We want the thickness of a film with (100) faces that brings the density of states near the Fermi level of TiW2 (C2/m) to 1.100 states/eV per atom, give or take 0.002 states/eV per atom. Calculations with PBE, run in GPAW, are used to find it. Worth bearing in mind that runs are limited to 3.9, 7.8, 11.8 and 15.7 Å.

The first run, at 7.8 Å, gives 1.173 states/eV per atom.

As the value is too high and a single run gives no direction, the next run is at 15.7 Å. It comes out at 1.101 states/eV per atom. This meets the target of 1.100 states/eV per atom to within the tolerance, and the search ends.